# Finding the share of I replaced by Br that gives SnH5CI3N2 (Amm2) a chosen density

We want to find the share of I replaced by Br at which SnH5CI3N2 (Amm2) has a density of 3.542 g/cm³, give or take 0.020 g/cm³. To get there we run PBEsol+D3 calculations in SIESTA 5.4.2. The settings we can run are 0, 33.3, 66.7 and 100 %, and those are the only ones available to us.

First we try 100 %. The result is 3.398 g/cm³. Starting at the edge of the available settings gave a value below what we want. Nothing lies past that edge, so the search can only continue inward, with 66.7 %. That run gives 3.536 g/cm³. That is within the tolerance, and the search stops after two runs.